Share of Sn replaced by Pb and the volume per atom of Si4Ge3Sn3 (Cm)

The target was a volume per atom of 26.07 Å³, within 0.09 Å³, for Si4Ge3Sn3 (Cm), to be reached by choosing the share of Sn replaced by Pb. The calculations were done with PET-MAD-S 1.6 in UPET 0.3.1. Only 0, 33.3, 50, 83.3 and 100 % were available as settings for the runs.

The first run, at 33.3 %, gave 25.81 Å³. Since the result was too low and a single run did not show the direction, 0 % was tried next. The value there was 25.23 Å³. A straight line through the last two runs reached the target at about 48 %. The nearest available setting was 50 %, which gave 26.11 Å³. This met the target within the tolerance. In all, three runs were made.

Every run mentioned above appears in the table below, in the order it was made.

| share replaced (%) | volume per atom (Å³) |
|---|---|
| 33.3 | 25.81 |
| 0 | 25.23 |
| 50 | 26.11 |